A target mean nearest-neighbour distance among crystals that contain lead

Among 12 crystals that contain lead, we look for a mean nearest-neighbour distance of 2.20 Å, within 0.03 Å. Calculations with MACE-MPA-0 in MACE handle one candidate at a time.

The following table lists the known mean atomic mass of each candidate:

| candidate | structure | mean atomic mass (u) |
|---|---|---|
| Li6NiPb2 | P-62m | 57.19 |
| Sr2HfPbO6 | Fm-3m | 65.69 |
| Ag2GePbTe4 | Ama2 | 125.75 |
| MgAg2Pb | P6_3/mmc | 111.81 |
| Pb2SeS | P-4m2 | 131.36 |
| BaRu2PbO6 | I-42m | 64.27 |
| TiSnPb2O6 | Amm2 | 67.70 |
| MnCo3Ge3Pb | R3 | 82.10 |
| Sn4Pb6Te6Se3S | C2 | 137.63 |
| LaNbPb2S2O4 | Pmm2 | 77.43 |
| TiSnPb2O6 | Imm2 | 67.70 |
| ZnPb2Se2S | Cm | 111.63 |

Earlier results for crystals that contain lead show a pattern. Those with a higher mean atomic mass mostly have a larger mean nearest-neighbour distance. That helps steer the search. First up is Ag2GePbTe4, with a result of 2.74 Å. The result is too high. The next pick is MnCo3Ge3Pb, with a lower mean atomic mass of 82.10 u. It returns 2.43 Å. That is too high, so the next candidate should have a lower mean atomic mass. The choice is BaRu2PbO6, whose mean atomic mass is 64.27 u. It gives 2.15 Å. That is too low, so the next candidate should have a higher mean atomic mass. The choice is TiSnPb2O6 (Amm2), whose mean atomic mass is 67.70 u. It gives 2.06 Å. With TiSnPb2O6 (Amm2), the value went the wrong way. The mean atomic mass clearly does not tell the whole story. We continue. With the result too low, LaNbPb2S2O4 came next because of its higher mean atomic mass (77.43 u). It gave 2.19 Å. The result falls within the tolerance. This is the crystal the search set out to find.